The target is a formation energy of -0.625 eV/atom, with a tolerance of 0.070 eV/atom, and the candidates are 11 crystals that contain cadmium. Their formation energy is calculated individually with PBEsol in VASP 6.6.1. The mean atomic mass of each candidate is already known and is listed in the following table.

\begin{tabular}{lrr}
\hline
candidate & structure & mean atomic mass (u) \\
\hline
Cd3SbAs & Pm-3m & 106.8 \\
BeCdNCl & P3m1 & 42.7 \\
MgCdTe2 & Pmc2\_1 & 98.0 \\
TiCdCu2S4 & I-42m & 52.0 \\
Ti2CdPb & Pmmm & 103.8 \\
Rb2CdSeSO6 & R-3m & 44.6 \\
Be3Cd3Se5S & P3m1 & 65.9 \\
CdSiH2O4 & Pm & 25.8 \\
Cd6BiAs3 & R-3m & 110.8 \\
Cd4SiGeO8 & P2/m & 48.5 \\
ZnCd2Te2S & P3m1 & 96.2 \\
\hline
\end{tabular}

The selection relies on a trend found earlier for crystals that contain cadmium: a higher mean atomic mass mostly accompanies a higher formation energy. The search begins with Ti2CdPb. Its formation energy is -0.002 eV/atom. Since the value is too high, the search moves to a lower mean atomic mass and takes ZnCd2Te2S (96.2 u), which yields -0.432 eV/atom. Being above the target, the result points to a crystal with a lower mean atomic mass. For Be3Cd3Se5S, with 65.9 u, the calculation gives -0.593 eV/atom. The crystal sought has thereby been found, after three runs in total.